Among 10 crystals of space group R3m, you look for a band gap of 4.2 eV, with a tolerance of 0.1 eV. The calculations run one by one in VASP 6.6.1 with HSE06. Before these calculations, another method, PBE, relaxed the structures.

The mean atomic mass is known for all candidates and appears in the following table.

```
candidate    mean atomic mass (u)
ScAlN2                      24.99
CsScPBr                     72.19
Ga2In2SbAs3                 89.45
Tl3Se3N                    123.44
Zn2TeS                      72.60
KLaTeS                      84.42
RbScPBr                     60.33
KYTeS                       71.92
Bi3Sb5                     154.47
AlIn3N4                     53.43
```

For crystals of space group R3m, previous calculations show that mean atomic mass and band gap mostly move in opposite directions. A higher mean atomic mass thus points to a smaller band gap, and we choose accordingly. For Bi3Sb5, the first candidate, you obtain 0.0 eV. The result lies below the target. You move to a lower mean atomic mass and pick RbScPBr (60.33 u), which yields 3.0 eV. To raise the value, you take ScAlN2, with a lower mean atomic mass (24.99 u), and obtain 4.2 eV. With 4.2 eV, ScAlN2 is close enough to 4.2 eV, and you stop after three runs.